Searching crystals that contain silver for a target longitudinal speed of sound

The goal is a longitudinal speed of sound of 6.309 km/s, within 0.090 km/s, found among 13 crystals that contain silver. The longitudinal speed of sound of each candidate is calculated in turn with SevenNet-l3i5+D3(BJ) in SevenNet 0.13.0.

Earlier calculations give the volume per atom for each candidate:

```
candidate    structure  volume per atom (Å³)
Cr2CuAgO4         C2/m                11.721
Zn2AlAgO4        I-42m                12.353
Zn2AlAgS4        I-42m                20.194
LiTaNbAgO6          R3                12.297
AlGaAg2S4          I-4                21.105
InCdAgSe3           Cc                28.131
InCdAgSe3           Cm                28.135
LiNbAgSbO6          R3                11.502
Zn2AlAgS2O2       Fmm2                15.867
Na3Ag2Cl5         C2/m                21.529
CdAg2GeSe4       I-42m                26.203
LaAgTeO           P3m1                25.376
LaAgSeO           P3m1                23.113
```

Among crystals that contain silver, a larger volume per atom has mostly gone with a lower longitudinal speed of sound in earlier results. That guides the choice here. Candidate one is InCdAgSe3 (Cm), which gives 3.369 km/s. The last result sits below the target. Next comes LiNbAgSbO6, with its smaller volume per atom of 11.502 Å³, and it gives 6.362 km/s. That fits the target of 6.309 km/s. The crystal is found after two runs.